**Adjusting the biaxial strain in the (001) plane to set the band gap of Mg2TiO4 (P4_122)**

Using LDA in VASP, we look for the biaxial strain in the (001) plane that gives Mg2TiO4 (P4_122) a band gap of 3.458 eV, within 0.007 eV. We are restricted to the settings -4.5, -3, -1.5 and 0 %, since these are the only ones for which calculations can be run.

Starting at -3 %, we find 3.401 eV. Since the value is too low and a single run gives no direction, a further run follows at -4.5 %. It gives 3.332 eV. Drawing a straight line through the last two results, we expect the target at about -1.8 %. The closest setting we can use is -1.5 %. It gives 3.456 eV. The target of 3.458 eV is thus met within the tolerance, and the search ends.

Taken together, the runs just described form the sequence shown in the table below.

| strain (%) | band gap (eV) |
|---|---|
| -3 | 3.401 |
| -4.5 | 3.332 |
| -1.5 | 3.456 |